### Tuning the density of FeNi4 (C2/m) by strain along [100] under uniaxial stress

The target was a density of 8.869 g/cm³ for FeNi4 (C2/m), with a tolerance of 0.004 g/cm³, and the setting to find was the strain along [100] under uniaxial stress. All runs used CHGNet 0.3.0 in the chgnet package. The calculations could only be run at -0.8, 0, +0.8 and +1.6 %.

At 0 %, the first result was 8.897 g/cm³. Since stretching a crystal usually lowers its density and the current value was too high, the next run went to +1.6 %. That run gave 8.842 g/cm³. A linear estimate from the previous two points gave about +0.81 %. I ran the nearest available setting, +0.8 %, which gave 8.870 g/cm³. With that run inside the tolerance, the search was complete after three runs.